This section concerns the biaxial strain in the (001) plane needed for the minimum direct gap of GaInAsP (Pmm2) to reach 0.50 eV, within a tolerance of 0.01 eV. I ran MS2 calculations in GPAW 26.7.0 at successive settings. I took the crystal structures from earlier relaxations performed with PBE. Calculations can be carried out only at the following settings: -1.5, -0.75, 0, +0.75 and +1.5 %.

The initial calculation at 0 % resulted in 0.48 eV. The result is too low, but one point cannot show the direction of change, so I added a run at +0.75 %. This gave 0.45 eV. From a linear estimate through the last two points, the target should lie at roughly -0.50 %. I chose -0.75 % as the nearest available setting, which gave 0.50 eV. The result agrees with the target within the tolerance, and the search was complete after three runs.